# Finding the pressure that gives Sb2O5 (P2_1/c) a wanted density

Question: what pressure gives Sb2O5 (P2_1/c) a density of 6.762 g/cm³, within 0.020 g/cm³? Runs at several settings with PBEsol in the unnamed code answer it. Only the following settings can be run: 0, 2.5, 5 and 10 GPa.

Starting at 0 GPa, the value comes out as 6.646 g/cm³. Current value: too low. Because pressure raises the density, the search moves toward 2.5 GPa. Result: 6.764 g/cm³. With this, the target 6.762 g/cm³ is met within the tolerance. The search is complete. If the runs are interpolated, the value 6.762 g/cm³ is reached at roughly 2.46 GPa.